Among 13 crystals of four elements, I looked for one with a density of 7.204 g/cm³ (within 0.200 g/cm³), calculating the candidates one after another with MACE-MPA-0+D3(BJ) in MACE 0.3.16.

The table below gives the mean atomic mass of each candidate, which is already available.

| candidate | mean atomic mass (u) |
|---|---|
| Zr2TiSe3S3 (P3m1) | 63 |
| La2LuYO6 (Pm) | 64 |
| Zn4Si3GeP8 (P-4) | 42 |
| Y2Bi2Te3Se3 (Cm) | 122 |
| NbAlSi2O8 (I-4m2) | 25 |
| Li4Nb4S7O (Cm) | 40 |
| WMoSe2S2 (Cm) | 84 |
| Cr2SiGeTe6 (R3) | 97 |
| LaYAl2O6 (I-42m) | 38 |
| KLaC2O6 (Cm) | 30 |
| Mg2Zn3CdO6 (Cm) | 38 |
| BaCaHf2O6 (I-42m) | 63 |
| KLaAu4O8 (I-4) | 78 |

Since earlier results for crystals of four elements show that a higher mean atomic mass mostly comes with a higher density, that relation is used to decide which candidate to try.

1. The search begins with Mg2Zn3CdO6, for which the density is 4.940 g/cm³.
2. The value falls short, so the next choice is KLaAu4O8, whose mean atomic mass of 78 u is higher. Its result is 9.068 g/cm³.
3. The result is too high, so a crystal whose mean atomic mass is lower comes next. That is Zn4Si3GeP8 (42 u), which gives 3.606 g/cm³.
4. Drawing a straight line through the two most recent results suggests a mean atomic mass near 66 u, so the next candidate is La2LuYO6, with 64 u, which yields 7.202 g/cm³.

This crystal fits the requirement, so no further candidates need to be checked.